The question for Hf2Ti3CN4 (R3m) is which biaxial strain in the (0001) plane puts its volume per atom at 10.48 Å³, allowing 0.02 Å³ either way. We find out with PBE calculations in VASP 6.6.1. Calculations were possible only at -3, -2, -1 and 0 %.

Starting with −3 %, we get 10.21 Å³.

The value so far is too low. Since stretching a crystal usually gives it more volume, the next setting should lie on the side that corrects this, so we try −1 %, which gives 10.48 Å³.

That is close enough to the target of 10.48 Å³, and the search stops after two runs.